### Finding a crystal with a given effective hole mass among crystals that contain aluminium

We search 8 crystals that contain aluminium for a crystal whose effective hole mass is 1.248 mₑ to within 0.030 mₑ. Each candidate is calculated separately with PBE, using GPAW. The atomic positions and cell shapes had already been relaxed with PBEsol, not with the method used for these calculations. From earlier calculations we already know the minimum direct gap of every candidate, as the following table shows.

```
candidate,structure,minimum direct gap (eV)
Sc2AlBiO6,Cm,2.3
Al3GaSb2As2,Cmm2,0.5
Al12BiSb2As3P6,P1,0.7
Al2AsP,R3m,2.2
AlHO2,Pmn2_1,6.1
YAlGa2P4,Pm,1.2
AlGaSbAs,P3m1,0.3
Al4GaP5,I-4,2.1
```

The choice is guided by earlier results for crystals that contain aluminium, in which a larger minimum direct gap mostly goes with a larger effective hole mass.

YAlGa2P4 is the first candidate. Its result is 0.984 mₑ.

The result is too low. Going to a larger minimum direct gap leads us to Sc2AlBiO6 (minimum direct gap 2.3 eV), with a result of 1.235 mₑ.

This crystal meets the target within the tolerance, and no further candidates need to be checked.